# Exercise: adjusting the biaxial strain in the (0001) plane to set the in-plane stress of CoRu3 (P-6m2)

Using UPET with PET-OMat-S, we search for the biaxial strain in the (0001) plane at which the in-plane stress of CoRu3 (P-6m2) equals 4.8 GPa within 1.0 GPa. Calculations can only be run at the following settings: -2, -1, +1 and +2 %.

The first run, at +2 %, gives 9.3 GPa.

The current value is too high, and more stretching needs more tensile stress. This points towards +1 %, where the result is 4.9 GPa.

This is within the tolerance, so the search stops here.